Our goal here is a volume per atom of 13.15 Å³ for Zn2CdO3 (Imm2), within 0.01 Å³. We vary the biaxial strain in the (100) plane and calculate each setting with PET-OMAD-S in UPET 0.3.1. Here the calculations cover -0.75, 0, +0.75 and +1.5 % and no other settings.

We start at 0 % and get 13.07 Å³. Right now we are too low. Here the physics helps: stretching a crystal usually gives it more volume. That points us to +0.75 %, which gives 13.16 Å³. We now hit 13.15 Å³ within the tolerance, which finishes the search after two runs.